Finding the strain along [100] under uniaxial stress that gives TiO2 (I4_1/amd) a chosen band gap

For TiO2 (I4_1/amd), the aim is a band gap of 5.86 eV, within 0.01 eV. The strain along [100] under uniaxial stress is varied, and each setting is calculated with revM06 in VASP. The geometries used here come from an earlier relaxation with HSE06. The accessible settings are limited to -1.5, -1, -0.5 and 0 %.

At -1.5 %, the first calculation gives 5.89 eV. The opening run, at an outermost setting, returned a value above the target. All remaining candidates lie on one side of it. The search continues with -0.5 %, which gives 5.84 eV. Fitting a straight line through the last two runs suggests about -0.90 %. At -1 %, the nearest available setting, the value is 5.86 eV. This result is within the tolerance. No further run is needed.